Which of these 10 crystals that contain iodine comes to a band gap on the k-point mesh of 0.58 eV, within 0.09 eV? Each is calculated in turn with PBE+U using VASP. Gaps under 0.1 eV are given as zero.

The table below gives the known mean atomic mass of every candidate.

```
candidate          mean atomic mass (u)
MnI2O6 (P2_1)                     44.97
MnI2O7 (Cmcm)                     42.07
Na2CrI6O18 (P-1)                  42.49
NaCr2IO6 (I4/mmm)                 34.99
VCu3I6O18 (P-1)                   46.11
EuIBr (Pnma)                     119.59
Sr2EuI6 (C2/c)                   120.96
Rb2CrI6O18 (P-1)                  47.12
CsEuI3 (P6_3/mmc)                133.11
CrTl2I6O18 (R-3)                  55.93
```

Within crystals that contain iodine, earlier results link a higher mean atomic mass to a larger band gap on the k-point mesh in most cases. This points the search to the next candidate.

First comes MnI2O6, whose band gap on the k-point mesh is 2.62 eV. The result is above the target. We turn to NaCr2IO6, whose mean atomic mass is lower at 34.99 u, and obtain 0.61 eV. Its value matches the target of 0.58 eV within the tolerance, so this is the crystal the search looked for.